The task is to pick, from 14 crystals that contain palladium, the one whose maximum atomic spin moment is 0.735 μB within 0.100 μB. We work through the candidates one by one, using WC in FLEUR. The geometry of each crystal comes from an earlier relaxation with PBE, a separate method. The table below lists the density of states near the Fermi level of each candidate, taken from earlier calculations.

| candidate | structure | DOS within 0.2 eV of the Fermi level (states/eV per atom) |
|---|---|---|
| MnPdSb | half-Heusler | 0.312 |
| MnFePdPt | Pmmm | 1.057 |
| Co2PdPt | Pmmm | 1.226 |
| MnFe2Pd3 | P4/mmm | 0.729 |
| CePd2P2 | I4/mmm | 1.184 |
| MnNi2Pd | I4/mmm | 1.410 |
| MnFePd2 | P4/mmm | 1.072 |
| NiPd | CsCl type | 1.528 |
| Fe2PdPt | Pmmm | 0.680 |
| MnFePd6 | P4/mmm | 0.748 |
| Fe2Co2NiPd3 | P2/m | 0.912 |
| Fe3Co2Pd5 | C2/m | 0.909 |
| MnNiPdPt | Pmmm | 0.937 |
| Fe2Ni2PdIr3 | Pmm2 | 1.057 |

Earlier results tell us something helpful about crystals that contain palladium: those with a higher density of states near the Fermi level mostly have a smaller maximum atomic spin moment. We let this guide the search.

1. Our first calculation is for MnFePd6, with a result of 3.840 μB.
2. We are above the target, so we go to MnNi2Pd, whose density of states near the Fermi level of 1.410 states/eV per atom is higher. This gives 3.498 μB.
3. Too high. The next candidate should have a higher density of states near the Fermi level, so we take NiPd, at 1.528 states/eV per atom, and get 0.800 μB.

We are now close enough to the target of 0.735 μB, and this crystal is the one we wanted.